# Search of crystals that contain cadmium by elastic constant C11

The candidates are 13 crystals that contain cadmium. The goal is an elastic constant C11 of 136.07 GPa, within 10.00 GPa. We calculate the elastic constant C11 of one candidate after another, with r2SCAN in the unnamed code.

Earlier calculations give the volume per atom of each candidate. The table lists them.

```
candidate           volume per atom (Å³)
CdTiO3 (R3c)                        11.3
ZnCd5SeS5 (P31m)                    24.9
Ga2CdS4 (I-4)                       22.9
CdHg2Se3 (P3m1)                     29.3
K4CdAs2 (R-3m)                      38.4
BeCd5Se3S3 (P3m1)                   25.1
ZrCdN2 (P3m1)                       13.9
CdHg2Te3 (P3m1)                     35.5
CdSnAs2 (I-42d)                     28.4
Cd3Cu (Cu3Au type)                  18.3
MgCd5Se3S3 (P3m1)                   26.6
MgZnCdTe3 (P3m1)                    32.5
CdS (rock salt)                     20.3
```

Among crystals that contain cadmium, earlier results link volume per atom and elastic constant C11. A larger volume per atom mostly means a lower elastic constant C11. We pick candidates on that basis.

The first candidate is ZrCdN2. Its elastic constant C11 comes out as 315.01 GPa. The value is too high. A larger volume per atom should help, so we try CdHg2Se3 (29.3 Å³). It gives 74.33 GPa. A straight line through the last two results puts the target at a volume per atom of about 25.3 Å³. Of those left, BeCd5Se3S3 comes nearest, with 25.1 Å³. It gives 79.20 GPa. The result is below the target. We pick a crystal with a smaller volume per atom. This is CdS, at 20.3 Å³. It gives 137.01 GPa. The result meets 136.07 GPa. This is the crystal we sought, found after four runs.